# Which crystal to pick among crystals that contain indium for a target elastic constant C44

This entry follows a search among 12 crystals that contain indium for an elastic constant C44 of 47.50 GPa, to within 2.00 GPa. Each candidate was calculated in turn with PET-OMat-S in UPET. The table lists the mean nearest-neighbour distance of the candidates, as obtained in earlier calculations.

| candidate | structure | mean nearest-neighbour distance (Å) |
|---|---|---|
| AlIn6As3P4 | R3m | 2.56 |
| InAgSn | P3m1 | 2.98 |
| In4SbP2N | P-4m2 | 2.49 |
| AlInP2 | P-4m2 | 2.44 |
| Sc2InBi3 | P-6m2 | 3.04 |
| Ga2InAsN2 | P3m1 | 2.07 |
| In3As2N | I-4m2 | 2.46 |
| GaIn3N4 | P-43m | 2.07 |
| Ga4InSb4P | R3m | 2.65 |
| YIn2N3 | P-3m1 | 2.39 |
| In2Co3 | R-3m | 2.54 |
| Sc3Al3In5BN12 | P31m | 1.94 |

Among crystals that contain indium, a larger mean nearest-neighbour distance has mostly gone with a lower elastic constant C44 in earlier results, and the search uses this.

First in line is In2Co3. Its elastic constant C44 is 31.68 GPa.

Too low, so we looked for a smaller mean nearest-neighbour distance. The choice is AlInP2, whose mean nearest-neighbour distance is 2.44 Å, and the result is 49.04 GPa.

That settles it: AlInP2 gives 49.04 GPa, close enough to 47.50 GPa, after two runs.